You want to know which of 8 crystals that contain scandium comes to a mean nearest-neighbour distance of 2.18 Å, give or take 0.02 Å. I work through them one at a time with PBE in GPAW 26.7.0.

Here is the known mean atomic mass of every candidate.

```
candidate   structure  mean atomic mass (u)
ScGa3N4         Pm-3m                 38.77
ScFe2RuO6          R3                 35.37
ScSnSe2I        I-4m2                 89.70
Sc2GeTe2S2       Imm2                 68.84
ScTaO4           P2/c                 48.32
Sc2O3            R-3c                 27.58
ScAlO3            R3m                 23.99
ScAuTeS           R3m                100.40
```

Among crystals that contain scandium, a higher mean atomic mass mostly goes with a larger mean nearest-neighbour distance, according to earlier results. That guides which candidate I try.

My first calculation is for ScSnSe2I and gives 2.78 Å. Too high, so I move to a lower mean atomic mass. ScGa3N4 has 38.77 u and comes out at 2.18 Å. This meets the target 2.18 Å within the tolerance, and the search ends with this crystal.